We look for the share of Ga replaced by Al that brings the lattice parameter c of GaP (wurtzite) to 6.3812 Å, to within 0.0007 Å, with PBE calculations run in the unnamed code. Only 0, 16.7, 66.7, 83.3 and 100 % are available as settings for the runs.

Starting point: 66.7 %, giving 6.3890 Å.

The value is too high, and with only one run the direction is open, so a second run is made at 16.7 %. Result: 6.3944 Å.

The last step went the wrong way, so the next run is on the other side, at 100 %: 6.3816 Å.

The result is close enough to 6.3812 Å, and the search ends here.

Below are the runs described above, in order of execution.

| share replaced (%) | c (Å) |
|---|---|
| 66.7 | 6.3890 |
| 16.7 | 6.3944 |
| 100 | 6.3816 |